Matching a required maximum zone-centre phonon frequency without LO shift within crystals that contain silver

The search covers 12 crystals that contain silver and seeks a maximum zone-centre phonon frequency without LO shift of 123.66 cm⁻¹, within 10.00 cm⁻¹. The maximum zone-centre phonon frequency without LO shift of each candidate is calculated separately with MACE-MPA-0 in MACE 0.3.16.

The following table reports the volume per atom of each candidate from earlier calculations.

| candidate | volume per atom (Å³) |
|---|---|
| MgAgBO3 (P6_3/mmc) | 10.91 |
| AgAuPd2Sn2 (P3m1) | 18.56 |
| NiAg2PtSi4 (Pm) | 17.13 |
| Ga2AgAu (Heusler) | 18.17 |
| CuAg2O3 (C2/c) | 13.55 |
| In2Ni3Ag (P6/mmm) | 17.33 |
| TiTaCu2Ag (I4mm) | 15.32 |
| Ag3AuSn4 (C2/m) | 24.11 |
| Na2Ag2BrCl3 (Pmm2) | 23.77 |
| InAg4Bi (P-6m2) | 21.57 |
| Ni2AgAu (P2/m) | 14.60 |
| Al3CuAg (P3m1) | 16.57 |

Within crystals that contain silver, earlier results link a larger volume per atom to a smaller value of maximum zone-centre phonon frequency without LO shift in most cases. The candidates are chosen accordingly.

1. Starting with NiAg2PtSi4, the maximum zone-centre phonon frequency without LO shift is found to be 350.84 cm⁻¹.
2. This result is too high, so the next candidate has a larger volume per atom: InAg4Bi, with 21.57 Å³. It gives 120.42 cm⁻¹.

This crystal fulfils the condition, which concludes the search.